Using PBE in VASP, we look for the biaxial strain in the (0001) plane at which the mean nearest-neighbour distance of Ti4Al2CN (P-3m1) equals 2.2872 Å to within 0.0010 Å. The choice is limited to 0, +0.75, +1.5 and +2.25 %. Runs at other settings are not possible.

At +1.5 %, the first calculation gives 2.2956 Å. The result so far is too high, and stretching a crystal usually moves its atoms apart. On that basis the search continues with 0 %, which returns 2.2846 Å.

The runs at 0 % and +1.5 % fall on either side of the target. We therefore run at +0.75 %, between them, and get 2.2899 Å. Between the neighbouring settings 0 % and +0.75 % the result crosses the target of 2.2872 Å, but neither run is within the tolerance. We therefore report the closer one, 0 %, with 2.2846 Å. A straight line through the two results suggests the target lies at about +0.37 %.

Below, the same runs are set out in a single table, in the order in which they were carried out.

```
strain (%)  mean nearest-neighbour distance (Å)
1.5                                      2.2956
0                                        2.2846
0.75                                     2.2899
```